# Target mean nearest-neighbour distance for BaTiO3 (cubic perovskite): a scan over biaxial strain in the (111) plane

The aim is to find the biaxial strain in the (111) plane at which the mean nearest-neighbour distance of BaTiO3 (cubic perovskite) reaches 2.214 Å, within 0.002 Å. Calculations with PBE+U in VASP answer this. Runs were possible only at the settings -1.2, 0, +1.2 and +2.4 %.

Run one is at 0 %, with a result of 2.193 Å. The value obtained so far is too low. Since stretching a crystal usually moves its atoms apart, the search moves to +1.2 %. This run gives 2.203 Å. By a linear estimate, the target lies at roughly +2.5 %. The run is made at +2.4 %, the nearest available setting. It returns 2.213 Å. This value meets the target of 2.214 Å within the tolerance. The search is complete.